Which of these 8 crystals that contain cadmium has a linear thermal expansion coefficient at 300 K of 2.4 ×10⁻⁶/K, give or take 0.3 ×10⁻⁶/K? We go through them one by one, computing the linear thermal expansion coefficient at 300 K with LDA in VASP 6.6.1.

Each candidate's shear modulus is already known from earlier calculations, and the table below lists them:

| candidate | structure | shear modulus (GPa) |
|---|---|---|
| ZnCdTe2 | P-4m2 | 19.2 |
| HgCdSe2 | P-4m2 | 15.2 |
| Cd2TeSe | P-4m2 | 15.3 |
| CdGeN2 | R-3m | 89.2 |
| CdSe | zinc blende | 16.3 |
| Cd3HgSe4 | P-43m | 15.6 |
| CdF2 | fluorite | 36.6 |
| CdZnS2 | P-4m2 | 25.6 |

We lean on earlier results for crystals that contain cadmium here, which show that those with a higher shear modulus mostly also have a larger linear thermal expansion coefficient at 300 K.

The first candidate is CdGeN2, with a linear thermal expansion coefficient at 300 K of 10.2 ×10⁻⁶/K.

The value lies above the target. A crystal with a lower shear modulus should help, so CdF2 (36.6 GPa) is next, giving 14.9 ×10⁻⁶/K.

The result for CdF2 moved away from the target, against the rule of thumb, so the shear modulus isn't the whole story. Still, the search goes on. We're above the target, so we pick HgCdSe2, whose shear modulus of 15.2 GPa is lower. That gives 2.0 ×10⁻⁶/K.

Following a straight line through the last two results lands at a shear modulus near 15.9 GPa. Cd3HgSe4, at 15.6 GPa, is the nearest remaining match, and it gives 2.5 ×10⁻⁶/K.

This is the one we wanted, and the search ends after four runs.